# Selecting one of the crystals of space group P4/mmm by its linear thermal expansion coefficient at 300 K

Which of 11 crystals of space group P4/mmm has a linear thermal expansion coefficient at 300 K of 33.9 ×10⁻⁶/K, within 1.0 ×10⁻⁶/K? The linear thermal expansion coefficient at 300 K is calculated for one candidate at a time, with PET-OMAD-S in UPET 0.3.1.

The table lists the candidates with their shear modulus. The values come from earlier calculations.

```
candidate  shear modulus (GPa)
KCu4S3                    17.4
Sc2AsP                    54.7
Al2RuOs                  104.6
ZnAlRh2                   96.7
AlCuPt2                   84.9
K2BrCl                     8.7
Mg4SiPb                   30.6
TaCo2Rh                  141.2
ScAlN2                   173.7
CuIr                      82.1
Na2HF                     26.9
```

For crystals of space group P4/mmm, earlier results link a higher shear modulus with a smaller linear thermal expansion coefficient at 300 K in most cases. The choice of the next candidate followed this rule.

1. First, AlCuPt2 is tried. It gives a linear thermal expansion coefficient at 300 K of 9.8 ×10⁻⁶/K.
2. The result is too low. The next crystal, K2BrCl, has a lower shear modulus of 8.7 GPa. It yields 42.2 ×10⁻⁶/K.
3. A straight line through the two latest results points to a shear modulus near 28.2 GPa. Na2HF has a shear modulus of 26.9 GPa, the closest among those left. The result is 34.2 ×10⁻⁶/K.

This crystal is the one sought. The search needed three runs in total.